The question addressed here is at which biaxial strain in the (0001) plane the strain normal to the plane of Ga3As2P (P3m1) equals -1.14 % to within 0.10 %. Calculations with SevenNet-0 in SevenNet are used to answer it. The available runs are restricted to the settings -1.5, -0.75, +0.75 and +1.5 %.

Starting at -1.5 %, the calculation returns 1.15 %. It is known that a crystal that is stretched in a plane usually gets thinner across it. With the present value too high, the appropriate next setting is -0.75 %, and it gives 0.58 %.

Drawing a straight line through the two most recent results gives about +1.51 % for the target. The run at +1.5 %, the nearest available setting, gives -1.09 %. The result agrees with the target of -1.14 % within the tolerance, so no further run is needed.